**Search over pressure for a target mean nearest-neighbour distance of MnCd2O4 (I4/mmm)**

At which pressure does the mean nearest-neighbour distance of MnCd2O4 (I4/mmm) reach 1.9270 Å, within 0.0010 Å? Calculations with LDA in CP2K answer this. Runs are possible only at 0, 2.5, 5 and 7.5 GPa.

The search starts at 5 GPa. The result is 1.9343 Å. So far the value is too high. It is known that pressure usually brings the atoms closer together. This points to 7.5 GPa as the next setting. The result is 1.9272 Å. This meets the target of 1.9270 Å. The search took two runs.